The aim is to find the strain along [100] under uniaxial stress at which the transverse strain of NiPtRu2Ge4 (Pm) reaches −0.48 %, to within 0.10 %. Calculations with MACE-MPA-0 in MACE 0.3.16 are used for this. No settings other than -2, -1, +1 and +2 % are available for calculation.

The first run, at −1 %, gives 0.50 %.

Because a crystal that is stretched in one direction usually shrinks across it, a value that is too high points towards +1 %. That setting yields −0.46 %.

That is close enough to −0.48 %, and the search finishes here.